### A scan over the biaxial strain in the (001) plane to reach a wanted volume per atom for BaO2 (I4/mmm)

Using GPAW 26.7.0 with PBEsol, we search for the biaxial strain in the (001) plane at which BaO2 (I4/mmm) has a volume per atom of 15.7 Å³, to within 0.1 Å³. Runs can be done at -2.4, -1.2, 0, +1.2 and +2.4 %, but not at any setting in between or beyond.

A first calculation at 0 % yields 16.3 Å³. So far the value is too high. Since stretching a crystal usually gives it more volume, the next setting to try is -1.2 %, which gives 16.0 Å³. Drawing a straight line through the last two points puts the target near -2.4 %, so we run at -2.4 %, the closest setting available, and get 15.7 Å³. That falls close enough to 15.7 Å³, and the search is done.